**Search over pressure for the volume per atom of Ag (fcc)**

Which pressure brings the volume per atom of Ag (fcc) to 16.50 Å³, within 0.08 Å³? PBEsol calculations in GPAW are made at several settings to find out. The available settings are limited to 0, 3, 6 and 9 GPa.

A first calculation at 0 GPa yields 16.64 Å³. So far the value was too high. The next setting, 6 GPa, lies on the side indicated by the fact that pressure lowers the volume per atom. Its result was 15.92 Å³. The results at 0 GPa and 6 GPa bracket the target. At 3 GPa, between them, the value is 16.25 Å³. Between the adjacent settings 0 GPa and 3 GPa, the result passes the target of 16.50 Å³. Both values miss the tolerance. The best available is 0 GPa, giving 16.64 Å³. Interpolating linearly, the target would be reached at about 1.1 GPa.